One by one, 16 films with (010) faces are calculated with HSE06 in VASP, with the goal of finding an electron affinity of 2.976 eV within 0.090 eV. Before these calculations, the crystal structures had been relaxed with PBEsol.

For each candidate, the table below lists the band gap obtained in earlier calculations.

\begin{tabular}{lrrr}
\hline
candidate & crystal structure & film & band gap (eV) \\
\hline
Hg2TeSe(010) & Pmc2\_1 & 7.7 Å & 1.074 \\
NaBS2(010) & P2\_1/c & 8.2 Å & 3.261 \\
CdBiBrO2(010) & P2\_1/m & 4.2 Å & 4.133 \\
AlGa2SbAs2(010) & Imm2 & 8.3 Å & 1.412 \\
AlBN2(010) & Pmc2\_1 & 20.1 Å & 3.126 \\
Sr2BrCl3(010) & – & 13 Å, Br at the surface & 5.760 \\
Li2AgCl3(010) & Immm & 7.9 Å & 4.609 \\
SiGe3(010) & Imm2 & 13.1 Å, H-capped & 1.064 \\
Si2N2O(010) & Cmc2\_1 & 8.3 Å & 4.468 \\
Si4GeSn(010) & Cm & 8.0 Å, H-capped & 1.913 \\
AlIn2SbAs2(010) & Imm2 & 4.3 Å & 1.683 \\
Al2GaSb3(010) & Imm2 & 13.0 Å & 1.209 \\
Hg2SeS(010) & Cm & 10.6 Å & 1.468 \\
CdHg2Te2Se(010) & – & 14 Å, Se at the surface & 1.036 \\
V2O5(010) & Pmmn & 11.5 Å & 2.584 \\
SnPb4Se5(010) & R-3m & 8.6 Å & 1.312 \\
\hline
\end{tabular}

Earlier results give a useful pointer here: among films with (010) faces, those with a larger band gap tend, in most cases, to have a smaller electron affinity.

The first candidate is CdBiBrO2(010), and its electron affinity comes out as 3.241 eV.

This is too high, so a crystal with a larger band gap is chosen next: Li2AgCl3(010), with a band gap of 4.609 eV. It gives 2.161 eV.

A linear estimate from the last two results suggests a band gap near 4.250 eV. The closest remaining candidate is Si2N2O(010), with 4.468 eV, which yields 2.999 eV.

Since this result falls within the tolerance, this is the crystal that was sought, found after three runs.